# LuTiClO3 (C2/m) and its mean nearest-neighbour distance: a scan of biaxial strain in the (010) plane

The mean nearest-neighbour distance of LuTiClO3 (C2/m) is calculated at several values of biaxial strain in the (010) plane with PET-MAD-S 1.6 in UPET 0.3.1, until it reaches 2.0758 Å to within 0.0010 Å. Results can only be obtained for -1.6, -0.8, 0, +0.8 and +1.6 %.

At +1.6 %, the first calculation gives 2.0793 Å. At this stage the result is too high. It is known that stretching a crystal usually moves its atoms apart, so the search moved to 0 %, which gave 2.0686 Å.

The last two runs, joined by a straight line, reach the target at approximately +1.08 %. The next run is therefore at +0.8 %, which gives 2.0737 Å. The search ends without a match. Settings +0.8 % and +1.6 % are neighbours whose results bracket 2.0758 Å, yet both fall outside the tolerance. Of the two, +0.8 % comes closest at 2.0737 Å. Linear interpolation puts the target at roughly +1.10 %.